Which isotropic strain gives TiN (rock salt) a pressure of 11 GPa, within 4 GPa? We find out by calculation with r2SCAN in the unnamed code. Only the settings -5.73, -3.83, -1.33 and +1.28 % are open to us.

The first run, at +1.28 %, gives −10 GPa.
At this point the value is too low. A known fact helps here: compressing the lattice raises the pressure. It points the search toward −3.83 %. The value for −3.83 % is 44 GPa.
A linear estimate from the last two runs points to about −0.7 %. The closest setting we can use is −1.33 %. The result there is 13 GPa.
That result is close enough to the target of 11 GPa. The search stops here.